Which of these 15 crystals of space group Cm reaches a minimum direct gap of 0.9 eV (within 0.1 eV)? We check one candidate after another with rev-vdW-DF2 calculations in VASP.

For each candidate, the mean nearest-neighbour distance is already known from earlier calculations:

| candidate | mean nearest-neighbour distance (Å) |
|---|---|
| Al2B4PN5 | 1.57 |
| Sb4Te4SeS | 2.92 |
| Al2B3PN4 | 1.54 |
| AlIn7S8 | 2.49 |
| MnBePCl | 2.22 |
| ZnSn7Se8 | 2.73 |
| WMoTe2S2 | 2.51 |
| CaSn3O4 | 2.17 |
| Bi3SbTeSe3S2 | 2.86 |
| Mo4TeSe7 | 2.56 |
| Hf4Se3S5 | 2.57 |
| ZnPbSe2 | 2.54 |
| GaIn3Se3S | 2.56 |
| Al3PSeS2 | 2.32 |
| W4TeSe6S | 2.53 |

For crystals of space group Cm, earlier results suggest that the mean nearest-neighbour distance and the minimum direct gap tend to move in opposite directions: a larger mean nearest-neighbour distance mostly means a smaller minimum direct gap. That guides which candidate to try. Starting with W4TeSe6S, we get 1.2 eV. That is too high, so we pick a crystal with a larger mean nearest-neighbour distance next: Bi3SbTeSe3S2, whose mean nearest-neighbour distance is 2.86 Å. It gives 0.3 eV. From the last two results, a straight line suggests a mean nearest-neighbour distance of about 2.64 Å. Among the remaining crystals, Hf4Se3S5 with 2.57 Å is closest. It gives 0.7 eV. Too low, so the next candidate should have a smaller mean nearest-neighbour distance. We take ZnPbSe2 (2.54 Å) and get 1.0 eV. This crystal meets the target of 0.9 eV within the tolerance, and the search ends.